We determine the thickness of a film with (110) faces at which Li (bcc) attains a work function of 3.273 eV to within 0.006 eV, using PBE in VASP. Calculations are available only at 7.3, 9.7, 12.1 and 14.6 Å.

The search begins at 7.3 Å, with a result of 3.346 eV. The first run used a setting at one end of the available range and gave a value above the target, so only settings on one side remain. The next run, at 12.1 Å, gives 3.257 eV. Since the results at 7.3 Å and 12.1 Å bracket the target, we run at 9.7 Å, between them, and obtain 3.274 eV. This value falls inside the tolerance, which concludes the search.

All runs described above are listed below in the order performed.

```
thickness (Å)  work function (eV)
7.3                         3.346
12.1                        3.257
9.7                         3.274
```